Calculations with r2SCAN+D3(BJ) in VASP are used to find the biaxial strain in the (010) plane that brings the volume per atom of TaMo3S8 (Imm2) to 17.96 Å³ within 0.03 Å³. Calculations are available only at the following settings: -2.25, -1.5, -0.75 and 0 %.

The starting point is -2.25 %. The result there is 17.51 Å³. At this stage the result is too low. It is known that stretching a crystal usually gives it more volume. The search therefore moves to -1.5 %, where the value is 17.74 Å³. Using a linear estimate from the last two runs, the target lies at about -0.78 %. The nearest available setting, -0.75 %, gives 17.96 Å³. With 17.96 Å³ at -0.75 %, the result lies within the tolerance, and the search is concluded after three runs.